### The biaxial strain in the (0001) plane at which SrCeO3 (P3m1) reaches a target volume per atom

At which biaxial strain in the (0001) plane does the volume per atom of SrCeO3 (P3m1) reach 15.25 Å³, within 0.04 Å³? PBE calculations in VASP answer this. Only -4.5, -3, -1.5 and 0 % are available as settings for the runs.

The first run, at 0 %, gives 15.71 Å³. The current result is too high. We use the fact that stretching a crystal usually gives it more volume and choose -1.5 % as the next setting. This run gives 15.48 Å³. A straight line through the last two runs reaches the target at about -3.0 %. The nearest available setting, -3 %, gives 15.24 Å³. That is close enough to the target 15.25 Å³, and the search ends. It takes three runs in total.